**Tuning the density of NaF (rock salt) by pressure**

We searched for the pressure that brought the density of NaF (rock salt) to 3.022 g/cm³, to within 0.010 g/cm³, using PBEsol calculations in SIESTA. Only a fixed set of settings was available for the simulations: 0, 1.5, 3 and 4.5 GPa.

A first calculation at 0 GPa yielded 2.787 g/cm³.

With the current value too low, the search drew on a basic fact: pressure raises the density. Following it, the next run was made at 3 GPa and gave 2.941 g/cm³.

A straight line through the last two runs reached the target at about 4.6 GPa. The nearest available setting was 4.5 GPa, which gave 3.020 g/cm³.

With that, the target of 3.022 g/cm³ was met, and the search stopped.

Each run mentioned above is listed here in the order in which it was done.

| pressure (GPa) | density (g/cm³) |
|---|---|
| 0 | 2.787 |
| 3 | 2.941 |
| 4.5 | 3.020 |